Which of the 11 molybdenum vacancies in crystals that contain sulfur reaches a defect formation energy of 6.47 eV, within 0.05 eV? To answer this, PET-OMat-S+D3(BJ) calculations in UPET 0.3.1 are run for one candidate at a time.

Earlier calculations give the maximum shift of a host atom of each candidate, as listed below.

| candidate | crystal structure | defect | max. shift of a host atom (Å) |
|---|---|---|---|
| Mo2TeSeS2 | P3m1 | Mo vacancy (next to 6 S), cell of 23 atoms | 0.063 |
| Mo4Se7S | P3m1 | Mo vacancy (site 1 of 4), cell of 35 atoms | 0.188 |
| Mo4SeS7 | Pm | Mo vacancy (site 2 of 4), cell of 23 atoms | 0.181 |
| WMoS4 | P-6m2 | Mo vacancy, cell of 23 atoms | 0.030 |
| W2Mo2TeS7 | P3m1 | Mo vacancy (site 1 of 2), cell of 35 atoms | 0.175 |
| MoSeS | P-6m2 | Mo vacancy (next to 6 S), cell of 23 atoms | 0.035 |
| Mo4TeSeS6 | Cm | Mo vacancy (site 4 of 4), cell of 23 atoms | 0.358 |
| WMo3Se6S2 | Cm | Mo vacancy (site 1 of 3), cell of 23 atoms | 0.362 |
| WMo3S8 | Imm2 | Mo vacancy (site 2 of 2), cell of 23 atoms | 0.047 |
| Mo2SeS3 | P-3m1 | Mo vacancy (next to 3 S and 3 Se), cell of 35 atoms | 0.138 |
| WMo3Se2S6 | P-6m2 | Mo vacancy (site 1 of 2), cell of 35 atoms | 0.099 |

Guiding the choice is a trend seen in earlier results for molybdenum vacancies in crystals that contain sulfur, where a larger maximum shift of a host atom mostly goes with a lower defect formation energy.

First in line is the Mo vacancy in W2Mo2TeS7, whose defect formation energy is 6.30 eV. This is too low, so a crystal with a smaller maximum shift of a host atom is next: the Mo vacancy in Mo2SeS3, with 0.138 Å. It gives 5.31 eV. The result for the Mo vacancy in Mo2SeS3 moved away from the target, against the rule of thumb, so the maximum shift of a host atom is not all that counts. The search continues. Since the result is below the target, the next candidate has a smaller maximum shift of a host atom. The choice is the Mo vacancy in MoSeS (0.035 Å), which gives 6.50 eV. That value lies close enough to 6.47 eV, and this crystal ends the search after three runs.